### The strain along [001] under uniaxial stress at which HfO2 (P2_1/c) reaches a chosen density

The aim of this search is to find the strain along [001] under uniaxial stress at which the density of HfO2 (P2_1/c) reaches 10.18 g/cm³, within 0.01 g/cm³. The question is answered with PET-MAD-S 1.6 calculations in UPET. Only the settings -3, -2, -1 and 0 % are available for the runs.

As a starting point, a run at 0 % yields 10.07 g/cm³. So far the value is too low. Since stretching a crystal usually lowers its density, the next setting should lie on the side that corrects this, and -2 % was chosen. It gave 10.19 g/cm³. This result lies close enough to the target, so no further runs are needed.